This section searches 11 crystals that contain gold for one with a maximum atomic spin moment of 3.9 μB, to within 0.1 μB. Candidates are calculated one at a time with PBE in FLEUR MaX-R8.1. Before these calculations, the structures were relaxed with a different method, PBEsol. The following table collects the density of states near the Fermi level of every candidate, taken from earlier calculations.

| candidate | DOS within 0.2 eV of the Fermi level (states/eV per atom) |
|---|---|
| V2FeAu (P4/mmm) | 1.4 |
| Mn2CoAu (P4/mmm) | 0.5 |
| CoAu3 (Cu3Au type) | 1.1 |
| Co3Au (Cu3Au type) | 1.0 |
| MnAu2 (I4/mmm) | 0.3 |
| AuIr (WC type) | 1.5 |
| Gd2AuSn4 (P-4m2) | 0.5 |
| In2Co2NiAu (P3m1) | 0.8 |
| TmInAu2 (Heusler) | 3.3 |
| FeNi2Au (Pmma) | 0.9 |
| NiAuO2 (P6_3/mmc) | 0.5 |

Earlier results suggest a useful rule for crystals that contain gold: where the density of states near the Fermi level is higher, the maximum atomic spin moment is mostly smaller. The search followed this rule in choosing candidates.

The first candidate is AuIr, and its maximum atomic spin moment comes out as 0.0 μB. The value falls short of the target, and the search therefore moves to a lower density of states near the Fermi level. For MnAu2, with a density of states near the Fermi level of 0.3 states/eV per atom, the result is 3.8 μB. The result agrees with the target of 3.9 μB within the tolerance, and the search among the crystals ends here.